Finding the biaxial strain in the (0001) plane at which MgTe (wurtzite) has the minimum direct gap we want

Here is the question. At which biaxial strain in the (0001) plane does the minimum direct gap of MgTe (wurtzite) reach 2.252 eV, within 0.010 eV? We answer it with PBE calculations in Elk. There are runs at -1, 0, +1 and +2 %. Those are the only settings we can use.

The first run is at 0 %. It gives 2.371 eV. The value is above the target. We do not yet know the direction, so the next run is at -1 %. That gives 2.380 eV. The value moved away from the target. We switch direction and run at +1 %. That gives 2.258 eV. That is close enough to the target. The search took three runs.